Which of 15 crystals that contain tellurium has a density of 2.6 g/cm³, to within 0.2 g/cm³, is determined by calculating one candidate after another with PBE in VASP. The candidates are listed below together with their mean atomic masses, which are known in advance.

```
candidate  structure  mean atomic mass (u)
Be2CdTe3        P3m1                    86
Ga2PdTe3        R-3m                   105
Na2Te2H         Fmmm                    60
PTe            Fd-3m                    79
Pb3Te2Se      I4/mmm                   159
Be3Te4         Pm-3m                    77
Sr2TeSe         R-3m                    95
MgTe4          P-43m                   107
Ga2TeS5        F-43m                    53
Sn2As2Te      P6/mmm                   103
Mg5Te3           R3m                    63
Sr2TeO         P-6m2                    80
Sc4Te          Pm-3m                    61
GeSb2Te4      P4/mmm                   118
Hf2W2TeS       P-4m2                   147
```

For crystals that contain tellurium, a higher mean atomic mass has been found in earlier results to go mostly with a higher density, and the selection was guided accordingly.

A first calculation is performed for Sr2TeSe and yields a density of 4.6 g/cm³. Since the value is too high, the search moves to a lower mean atomic mass. For Mg5Te3, with 63 u, 2.9 g/cm³ is obtained. A straight line through the last two results places the target at a mean atomic mass of about 57 u. Of the remaining candidates, Na2Te2H (60 u) comes closest and gives 2.6 g/cm³. This is within the tolerance of the target, 2.6 g/cm³, and this crystal is therefore identified as the one sought. The search ended after three runs.